Calculations at the r2SCAN level with VASP were used to find the biaxial strain in the (010) plane for which the volume per atom of WMo7N8 (Cm) equals 10.6 Å³ to within 0.1 Å³. Runs can be performed only at the settings -3, -1.5, 0, +1.5 and +3 %, and no intermediate values are accessible.

At 0 %, a value of 10.1 Å³ was obtained. The value obtained so far was too low. Since stretching a crystal usually gives it more volume, the search moved to +1.5 %, which gave 10.3 Å³.

Linear estimation from the last two runs gives approximately +3.7 %. The calculation was therefore performed at +3 %, the nearest setting available, and gave 10.6 Å³. The target of 10.6 Å³ is thus met within the tolerance, and the search was concluded after three runs.

A complete list of the runs, given in the order of execution, is provided in the table below.

| strain (%) | volume per atom (Å³) |
|---|---|
| 0 | 10.1 |
| 1.5 | 10.3 |
| 3 | 10.6 |